This report follows a search among 11 films that contain nickel. The target is a density of states near the Fermi level of 0.553 states/eV per atom within 0.040 states/eV per atom, and we calculate each candidate with LDA in VASP 6.6.1.

Earlier calculations provide the mean nearest-neighbour distance of each candidate, listed below.

```json
[
  {"candidate": "NiRu(100)", "crystal structure": "C2/m", "film": "12.5 Å", "mean nearest-neighbour distance (Å)": 2.5028},
  {"candidate": "VNi2(001)", "crystal structure": "Immm", "film": "11.1 Å", "mean nearest-neighbour distance (Å)": 2.4456},
  {"candidate": "NiGe(100)", "crystal structure": "Pnma", "film": "7.9 Å", "mean nearest-neighbour distance (Å)": 2.3262},
  {"candidate": "Ni2SiGe(010)", "crystal structure": "Pmc2_1", "film": "16.8 Å", "mean nearest-neighbour distance (Å)": 2.2639},
  {"candidate": "Fe3NiB2(110)", "crystal structure": "Fmm2", "film": "3.5 Å", "mean nearest-neighbour distance (Å)": 1.9529},
  {"candidate": "NiIrRu2(110)", "crystal structure": "–", "film": "8 Å, Ni at the surface", "mean nearest-neighbour distance (Å)": 2.4869},
  {"candidate": "NiSi(100)", "crystal structure": "Pnma", "film": "10.1 Å", "mean nearest-neighbour distance (Å)": 2.2470},
  {"candidate": "AlCoNiAs(010)", "crystal structure": "Pmc2_1", "film": "17.1 Å", "mean nearest-neighbour distance (Å)": 2.2942},
  {"candidate": "Ti2Ni2SiGe(100)", "crystal structure": "Pmn2_1", "film": "7.3 Å", "mean nearest-neighbour distance (Å)": 2.3396},
  {"candidate": "Ni3CuPt2(001)", "crystal structure": "P2/m", "film": "6.2 Å", "mean nearest-neighbour distance (Å)": 2.4906},
  {"candidate": "NiCu(001)", "crystal structure": "–", "film": "8 Å, Cu at the surface", "mean nearest-neighbour distance (Å)": 2.4005}
]
```

Among films that contain nickel, a larger mean nearest-neighbour distance mostly goes with a higher density of states near the Fermi level, according to earlier results. The search uses this to pick candidates.

For Ni2SiGe(010), the first candidate, we get 0.412 states/eV per atom. Too low. We therefore turn to AlCoNiAs(010), whose mean nearest-neighbour distance is larger at 2.2942 Å, and obtain 0.425 states/eV per atom. We are below the target and move to a larger mean nearest-neighbour distance: NiGe(100), at 2.3262 Å, yields 0.548 states/eV per atom. With this result the crystal matches 0.553 states/eV per atom, and the search stops after three runs.